This part records a search among 10 crystals that contain aluminium for an effective electron mass of 0.16 mₑ, within 0.03 mₑ. Each candidate was calculated on its own with AM05 in Quantum ESPRESSO.

Earlier calculations give the minimum direct gap for all candidates. I list them below.

```json
[
  {"candidate": "Y2ScAlO6 (P-6m2)", "minimum direct gap (eV)": 3.17},
  {"candidate": "YAlN2 (P4/mmm)", "minimum direct gap (eV)": 0.41},
  {"candidate": "AlAs (zinc blende)", "minimum direct gap (eV)": 1.85},
  {"candidate": "Al4SbAs3 (P3m1)", "minimum direct gap (eV)": 0.58},
  {"candidate": "Al4As3P (P3m1)", "minimum direct gap (eV)": 1.70},
  {"candidate": "La2YAlO6 (P3m1)", "minimum direct gap (eV)": 3.00},
  {"candidate": "ScAlO3 (R3c)", "minimum direct gap (eV)": 4.88},
  {"candidate": "AlP (wurtzite)", "minimum direct gap (eV)": 2.30},
  {"candidate": "YAlO3 (R32)", "minimum direct gap (eV)": 4.30},
  {"candidate": "GaAlN2 (R3m)", "minimum direct gap (eV)": 2.63}
]
```

For crystals that contain aluminium, the earlier data suggest a pattern: the minimum direct gap and the effective electron mass mostly rise together. So when I needed a larger effective electron mass, I looked at candidates with a larger minimum direct gap.

First I calculated La2YAlO6 and got 0.64 mₑ. Too high. I picked AlP next, with a smaller minimum direct gap of 2.30 eV, and obtained 0.32 mₑ. Following a straight line through the last two results leads to a minimum direct gap of about 1.95 eV. I ran AlAs, the nearest remaining candidate at 1.85 eV, and obtained 0.32 mₑ. That is too high, so I moved to a crystal with a smaller minimum direct gap: Al4SbAs3, at 0.58 eV. It gave 0.14 mₑ. This crystal is the one I was looking for, so the search ends here.